We are looking for a crystal among 8 crystals of space group I4/mcm whose formation energy is −3.043 eV/atom to within 0.100 eV/atom. The formation energy is calculated for one candidate after another, using PBEsol in VASP. Earlier calculations already give the mean nearest-neighbour distance of each candidate, as listed in the following table.

| candidate | mean nearest-neighbour distance (Å) |
|---|---|
| Ca3TiO5 | 2.06 |
| Ti2Ni | 2.50 |
| KAlTe2 | 2.85 |
| Ir3Ge | 2.52 |
| ScInO3 | 2.10 |
| In2Ir | 2.78 |
| LaAlO3 | 2.02 |
| Ta5SiB2 | 2.35 |

Earlier results for crystals of space group I4/mcm show that those with a larger mean nearest-neighbour distance mostly have a higher formation energy. We used this to guide our choice of candidates.

We begin the search with LaAlO3 and obtain a formation energy of −3.454 eV/atom. This is too low, so we next take a crystal with a larger mean nearest-neighbour distance: ScInO3, whose mean nearest-neighbour distance is 2.10 Å. It gives −2.045 eV/atom. A linear estimate from the last two results points to a mean nearest-neighbour distance of roughly 2.04 Å. Among the crystals not yet calculated, Ca3TiO5 is nearest at 2.06 Å, and we obtain −3.046 eV/atom. The crystal Ca3TiO5 meets the target with −3.046 eV/atom, after three runs.